Using PBEsol in VASP, we looked for the biaxial strain in the (001) plane at which the volume per atom of CdHg3Te2Se2 (Pm) comes to 30.354 Å³, allowing a deviation of 0.060 Å³. The available runs are restricted to -3.6, -2.4, -1.2 and 0 %, and intermediate settings were not computed.

The search began at 0 %, where the value is 31.614 Å³. So far the result is too high. Because stretching a crystal usually gives it more volume, the search continued with -1.2 % and obtained 31.183 Å³. The last two runs, joined by a straight line, suggest roughly -3.5 %, and the nearest setting we could use, -3.6 %, yields 30.329 Å³. The target, 30.354 Å³, is thus reached within the tolerance after three runs, and the search ends.